### Solving for the share of S replaced by Se at which ZrS2 (CdI2 type) reaches a target maximum zone-centre vibration frequency

Task: find the share of S replaced by Se that brings the maximum zone-centre vibration frequency of ZrS2 (CdI2 type) to 335.78 cm⁻¹. The result may deviate by 3.00 cm⁻¹. We compute with HSE06+D3 in VASP. Only the following settings can be computed: 0, 16.7, 50, 83.3 and 100 %.

At 50 %, the first run yields 321.11 cm⁻¹. This is too low. One run does not show which way to go. A second run at 83.3 % gives 304.58 cm⁻¹. A linear estimate puts the target at about 20 %. The closest setting we can use is 16.7 %. This yields 334.44 cm⁻¹. The result is close enough to 335.78 cm⁻¹. No further run is needed.

The runs are summarized in the following table. They appear in the order in which they were carried out.

| share replaced (%) | max. vibration at Γ (cm⁻¹) |
|---|---|
| 50 | 321.11 |
| 83.3 | 304.58 |
| 16.7 | 334.44 |